I looked for the pressure that brings the volume per atom of NaScHf2O6 (Pmm2) to 13.40 Å³, within 0.02 Å³, using PBEsol in VASP 6.6.1 and trying one setting after another. The settings open to us are 0, 1.5, 3 and 4.5 GPa, and no other values can be run.

To begin with I tried 3 GPa, which gave 13.11 Å³. Since the value was too low and pressure lowers the volume per atom, the sensible next step was 1.5 GPa. It gave 13.25 Å³. On a straight line through the previous two points the target falls at about -0.1 GPa. Taking the nearest setting, 0 GPa, gave 13.39 Å³. Since this lies within the tolerance, the search was complete after three runs.